# Which of the phosphorus-doped crystals has the wanted maximum gap near the Fermi level

GFN1-xTB calculations in tblite are used to find, among 10 phosphorus-doped crystals, one with a maximum gap near the Fermi level of 1.6 eV. A result within 0.1 eV counts as a match. Candidates are calculated one by one. Below is the change in volume per atom for every candidate. These values were calculated earlier.

```
candidate,crystal structure,defect,change in volume (%)
Si3Ge,R3m,"P-doped, +4.5% biaxial strain in the (0001) plane, cell of 28 atoms",-1.05
WMoSe3S,Cm,"P-doped, cell of 24 atoms",-1.04
W4TeS7,P3m1,"P-doped, cell of 36 atoms",-0.64
C,I4/mmm,"P-doped, cell of 32 atoms",5.25
Si4SnC5,P3m1,"P-doped, cell of 30 atoms",4.52
SiGe5C6,P31m,"P-doped, cell of 36 atoms",4.53
Si4Ge5Sn,Imm2,"P-doped, cell of 30 atoms",-1.67
Ge,P4_32_12,"P-doped, cell of 24 atoms",-0.24
WS2,P6_3/mmc,"P-doped, +2% biaxial strain in the (0001) plane, cell of 24 atoms",-1.64
Si7Ge,P-42m,"P-doped, +2.4% biaxial strain in the (001) plane, cell of 32 atoms",-0.51
```

The choice is guided by earlier results for phosphorus-doped crystals. In these, a larger change in volume per atom mostly comes with a larger maximum gap near the Fermi level.

1. Starting with P-doped Si7Ge gives 0.3 eV.
2. This is too low. A crystal with a larger change in volume per atom is next: P-doped Si4SnC5, with 4.52 %. It gives 1.5 eV.

The crystal meets the target. No further candidates are needed.